Using PBEsol in VASP, we look for the share of Ni replaced by Ag that brings the Young's modulus of MgNiSb (half-Heusler) to 78.7 GPa, within 9.0 GPa. We treat the settings as a discrete list: 0, 25, 50 and 100 %. A run at any value outside this list is not possible.

We begin at 25 %, which gives 113.1 GPa. The result is above the target. To find the direction, we run at 100 % as well, and obtain 53.6 GPa. The last two runs, joined by a straight line, put the target at about 68 %. We take 50 % as the nearest setting and find 99.1 GPa. The target, 78.7 GPa, lies between the results for 50 % and 100 %, but neither is within the tolerance. The closest is 50 %, with 99.1 GPa. A straight line between the two results reaches the target at about 72 %.